# Screening crystals that contain magnesium by formation energy

The search covers 11 crystals that contain magnesium, looking for a formation energy of −1.14 eV/atom give or take 0.06 eV/atom. Each candidate is calculated in turn, with PBE in VASP 6.6.1. From earlier calculations, the candidates have the following values of mean nearest-neighbour distance.

\begin{tabular}{lrr}
\hline
candidate & structure & mean nearest-neighbour distance (Å) \\
\hline
Mg14ZrSn & Amm2 & 3.10 \\
Mg8TeSe3S4 & P3m1 & 2.52 \\
MgZn6CdO8 & Pm & 2.01 \\
Mg2ZnCdAgAu & P3m1 & 2.79 \\
Mg3Sn3Se2S4 & P2/m & 2.81 \\
MgRuO3 & R3c & 2.00 \\
MgZnBr4 & Cmmm & 2.60 \\
MgZnTe2 & Cmmm & 2.71 \\
Mg2B & rutile & 2.34 \\
SrMg2Al2 & Cm & 2.89 \\
Ba3MgP2O & P4/mmm & 2.58 \\
\hline
\end{tabular}

Earlier results for crystals that contain magnesium show that those with a larger mean nearest-neighbour distance mostly have a higher formation energy. This guides the choice here, though the rule is drawn from crystals that contain magnesium only.

1. The search starts with Ba3MgP2O, whose formation energy comes out at −1.26 eV/atom.
2. Since the value is too low, MgZnBr4 is chosen for its larger mean nearest-neighbour distance of 2.60 Å. Its result is −1.17 eV/atom.

The crystal matches the target of −1.14 eV/atom, so no further crystals need checking.